The task here is to find the biaxial strain in the (10-10) plane at which the volume per atom of HfFeGe (P-62m) comes to 14.95 Å³, within 0.03 Å³. We answer it by calculation with PET-MAD-S 1.6 in UPET. For this question the available settings are -3, -2, -1 and 0 %, and the answer must be drawn from among them.

A first calculation at -2 % yields 14.60 Å³. The value so far is too low. Since stretching a crystal usually gives it more volume, the next setting lies on the side that corrects this, and it is -1 %. It gives 14.77 Å³. The last two runs, joined by a straight line, point to roughly +0.1 %. At 0 %, the nearest available setting, the result is 14.94 Å³. This lies within the tolerance of the target, so the search ends after three runs.

All runs discussed so far are collected in the following table, in the order in which they were carried out.

\begin{tabular}{lr}
\hline
strain (\%) & volume per atom (Å³) \\
\hline
-2 & 14.60 \\
-1 & 14.77 \\
0 & 14.94 \\
\hline
\end{tabular}